## Finding a set band gap among crystals of space group Cm

Target: a band gap of 2.18 eV, within 0.08 eV. Candidates: 13 crystals of space group Cm. Each is calculated in turn with HSEsol in VASP 6.6.1. Geometries were not relaxed here. They were taken from a relaxation with PBE+D3(BJ).

Candidates and their known mean atomic mass:

```
candidate     mean atomic mass (u)
BiSbS3                          85
Bi2I5Br                        142
W2Mo2SeS7                       72
InSb3Te6                       125
Bi3SbTe4Se2                    142
WMo2Se3S3                       79
Al3GaTeSe3                      64
Cd2SbPS6                        57
Bi4Te3S3                       131
BiSb3Te6                       134
BiSbTe3                        143
GaIn3Se3S                       85
Al2GaInTeSe3                    75
```

For crystals of space group Cm, earlier results indicate that the band gap is mostly smaller where the mean atomic mass is higher. The search uses this to decide which candidate to try.

Starting with Bi3SbTe4Se2 gives a band gap of 0.53 eV.

This is too low. The next candidate is Al2GaInTeSe3, whose mean atomic mass is lower, at 75 u. It gives 1.56 eV.

That is too low. So the next candidate has a lower mean atomic mass: Cd2SbPS6, with 57 u. It gives 2.23 eV.

That matches 2.18 eV. Search done after three runs.